This search looks among 13 crystals of three elements for a Fermi velocity of 9.43 ×10⁵ m/s within 0.30 ×10⁵ m/s. Each candidate is calculated in turn with HSE12 in the unnamed plane-wave code. All structures come from an earlier relaxation with r2SCAN. The mean atomic mass is already known for each candidate and is listed below.

| candidate | structure | mean atomic mass (u) |
|---|---|---|
| La2AlSi | Amm2 | 83.22 |
| Ta2SiGe | Cmmm | 115.65 |
| La2ZnSi | Amm2 | 92.82 |
| La2SiGe | Amm2 | 94.63 |
| Mo2SiGe | Cmmm | 73.15 |
| W2SiGe | Cmmm | 117.10 |
| Ti2SiGe | Cmmm | 49.11 |
| Sc2SeS | R-3m | 50.24 |
| NiAuSn2 | P-3m1 | 123.27 |
| CoAuSn2 | P-3m1 | 123.33 |
| Sc2TeSe | R-3m | 74.12 |
| La2InSi | Amm2 | 105.18 |
| AgPtBi2 | P-3m1 | 180.23 |

Earlier results for crystals of three elements show that those with a higher mean atomic mass mostly have a higher Fermi velocity. This guides the choice among the candidates.

A first calculation on La2InSi yields 3.03 ×10⁵ m/s. Since the result is too low, AgPtBi2 is chosen next for its higher mean atomic mass of 180.23 u, and it gives 9.45 ×10⁵ m/s. That matches 9.43 ×10⁵ m/s closely enough, so the search stops after two runs.